Our question: which of 17 crystals that contain tin has a minimum direct gap of 1.78 eV, within 0.06 eV? We calculate the minimum direct gap for one candidate at a time, with LDA in FLEUR. Keep in mind where the structures come from. They were relaxed earlier with r2SCAN+rVV10. Below is the known mean atomic mass of each candidate.

```
candidate   structure  mean atomic mass (u)
SnS            P4/nmm                    75
SnSe             Pnma                    99
Sn4Se3S            Pm                    93
SnPbSe2          Amm2                   121
CdSnO2         P4/nmm                    66
ZnSnO2           P4mm                    54
SnPbSeS         P-6m2                   109
SrSnBr4        P4/nmm                    88
ZnSn3O4          P4mm                    61
SnO            Pmn2_1                    67
GeSnSe2        Pmn2_1                    87
GeSn3Se4           Pm                    93
Sn2SeS         Pmc2_1                    87
SnTe           Cmc2_1                   123
Ge3SnTeSe3         Pm                    88
MgSnS2         P4/nmm                    52
Sn2TeSe        Pmn2_1                   111
```

Here a rule from crystals that contain tin helps. As the mean atomic mass goes up, the minimum direct gap mostly goes down in these crystals. We choose accordingly.

Our first calculation is for Sn2SeS. It gives 0.92 eV. To bring the value up, the next candidate has a lower mean atomic mass: ZnSnO2 (54 u). The result is 1.81 eV. Target met. The result for ZnSnO2 is 1.81 eV. The search took two runs in all.